Question: at which biaxial strain in the (001) plane does the in-plane stress of Si7C (Cm) reach −2.869 GPa, within 0.300 GPa? Answered with PET-OMat-S calculations in UPET. Only the settings -1.5, -0.75, +0.75 and +1.5 % are open for runs.

Run 1 at −0.75 % yields −1.417 GPa. The value so far is too high. Since more stretching needs more tensile stress, the next setting is −1.5 %, which gives −2.993 GPa.

That lies close enough to the target of −2.869 GPa, and the search stops here after two runs. Interpolated, the setting for exactly −2.869 GPa is about −1.441 %.